### Finding the biaxial strain in the (111) plane that gives Ge (diamond) a target mean nearest-neighbour distance

For Ge (diamond), I searched for the biaxial strain in the (111) plane that brings the mean nearest-neighbour distance to 2.505 Å ± 0.001 Å. All runs used LAK in VASP. Only the settings 0, +1, +2 and +3 % are open to me for calculations.

The first run, at 0 %, gave 2.497 Å.

So far the result is too low. It is known that stretching a crystal usually moves its atoms apart. On that basis I continued with +2 %, which gave 2.505 Å. The result lies within the tolerance of the target, so no further runs are needed.